Using r2SCAN+D3(BJ) in the unnamed plane-wave code, we calculate the band gap of 13 crystals that contain silver in sequence until one reaches 3.1 eV within 0.1 eV. Each candidate's mean atomic mass, known in advance, is given in the table.

```
candidate       structure  mean atomic mass (u)
Mg2AlAgS4           I-42m                    39
Ca2AlAgS4           I-42m                    43
AlAgO2             P4/mmm                    42
Ca6Ag6SbAsP4          P-6                    67
AlAgO2           P6_3/mmc                    42
AgPd3              I4/mmm                   107
Ti2CuAg              P4mm                    67
AgCNO              P2_1/m                    37
AgCNO                  Cm                    37
VAgO3               Fd-3m                    41
Al2CuAgS4           I-42m                    44
Zn2AlAgS4           I-42m                    49
AgCl          zinc blende                    72
```

Guided by earlier results for crystals that contain silver, in which the band gap is mostly smaller where the mean atomic mass is higher, the search proceeds accordingly. First, Ca6Ag6SbAsP4 is calculated, yielding 0.0 eV. Too low: the next candidate needs a lower mean atomic mass. AgCNO (P2_1/m), at 37 u, yields 3.4 eV. To lower the result, the search moves to a higher mean atomic mass with AlAgO2 (P4/mmm) (42 u), which gives 0.0 eV. The value is too low. Next comes Mg2AlAgS4, with a lower mean atomic mass of 39 u, giving 3.0 eV. After four runs, this crystal is identified as the one sought.